I look among 10 crystals of four elements for one with a volume per atom of 28.904 Å³, to within 0.800 Å³. Each candidate is calculated in turn with MACE-MPA-0+D3(BJ) in MACE 0.3.16.

Known mean atomic mass of each candidate:

```
candidate   structure  mean atomic mass (u)
Ga2CuAgSe4        I-4                  78.3
Cs2BaPbBr6     P4/mmm                 109.0
YAlCO          P6_3mc                  36.0
Ba2CaSbN       P4/mmm                  90.1
Cd4Te2SeS          Cm                 102.0
Sb3AsTe5S         R3m                 111.0
MgZnCdTe3        P3m1                  97.5
ZrTiPb2O6          Cm                  64.9
LaYTa2O8           C2                  59.8
Na3LiC2O6          Cm                  16.3
```

Among crystals of four elements, a higher mean atomic mass has mostly gone with a larger volume per atom in earlier results, so I let the mean atomic mass guide my choice. For Cs2BaPbBr6, the first candidate, the volume per atom is 45.538 Å³. Too high, so next a crystal with a lower mean atomic mass: LaYTa2O8, at 59.8 u. It gives 13.083 Å³. A straight line through the last two results puts the target at a mean atomic mass of about 83.8 u. Of the candidates left, Ga2CuAgSe4 is nearest (78.3 u), and it gives 23.192 Å³. The linear estimate from the last two results is a mean atomic mass of roughly 88.8 u. The closest remaining candidate is Ba2CaSbN, at 90.1 u. Result: 29.349 Å³. This crystal meets the target of 28.904 Å³, and the search is over.